Which of 12 crystals that contain antimony has a band gap of 1.677 eV, within 0.100 eV? You calculate the band gap for one candidate at a time with HSE06 in VASP 6.6.1. The crystal structures were relaxed with PBE before these calculations.

The table gives the mean atomic mass, already known, for every candidate.

```
candidate           mean atomic mass (u)
TaSbO5 (I4mm)                         55
AlSbP2 (P-4m2)                        53
AlGa2Sb3 (Imm2)                       89
Si2GeSb4 (P2_1/m)                     88
B6Sb3As2P (P31m)                      51
Sr2AlSbO6 (Fm-3m)                     42
Ga2In3Sb3As2 (R3m)                   100
In2SbP (P-4m2)                        96
AlGaIn2Sb2As2 (Pm)                    90
Mg6BiSbAs2 (Fmm2)                     63
BiSbP2O10 (P-1)                       39
Ga2SbAs (P3m1)                        84
```

We pick candidates with a simple rule that holds for crystals that contain antimony: a higher mean atomic mass usually comes with a smaller band gap.

1. For In2SbP, the first candidate, you obtain 0.202 eV.
2. The result lies below the target. You move to a lower mean atomic mass and pick Mg6BiSbAs2 (63 u), which yields 0.658 eV.
3. Too low, so you choose Sr2AlSbO6, whose mean atomic mass is lower at 42 u. The calculation gives 3.515 eV.
4. The last two points suggest, on a straight line, a mean atomic mass of roughly 56 u. Among the remaining crystals TaSbO5 is closest, at 55 u. Its result is 3.499 eV.

The search ends here without a match. The results so far and the rule that guides the search place the mean atomic mass of the wanted crystal between 55 u and 63 u, but none of the untried candidates lies in that range. The closest result is that of Mg6BiSbAs2, at 0.658 eV.